The question here is which of 13 crystals of three elements reaches a mean nearest-neighbour distance of 3.2769 Å, give or take 0.0400 Å. We calculated the mean nearest-neighbour distance one candidate at a time, using r2SCAN in the unnamed plane-wave code.

The table below lists the mean atomic mass of each candidate, which we already know.

| candidate | structure | mean atomic mass (u) |
|---|---|---|
| MgZn2Cu | P4/mmm | 54.7 |
| LaMg2Zn2 | I4/mmm | 63.7 |
| W2TeO9 | Cmmm | 53.3 |
| VSi3C4 | P3m1 | 22.9 |
| TiTa3Si8 | C222 | 67.9 |
| Al4InN5 | R-3m | 29.3 |
| BeGeN2 | I-42d | 27.4 |
| ZrTaC2 | P-6m2 | 74.0 |
| TiNbO4 | P-4m2 | 34.1 |
| La4InTe3 | I4/mmm | 131.7 |
| SiGe6C5 | Cm | 43.7 |
| TiVSi | P4/nmm | 42.3 |
| NiCuSi4 | R-3m | 39.1 |

Among crystals of three elements, earlier results show that a larger mean nearest-neighbour distance is mostly found where the mean atomic mass is higher. This guided our choice.

First we calculated W2TeO9: 1.8964 Å. This is lower than we want, so we went to La4InTe3, whose mean atomic mass of 131.7 u is higher. We get 3.2522 Å. This matches 3.2769 Å within the tolerance, so the search is over.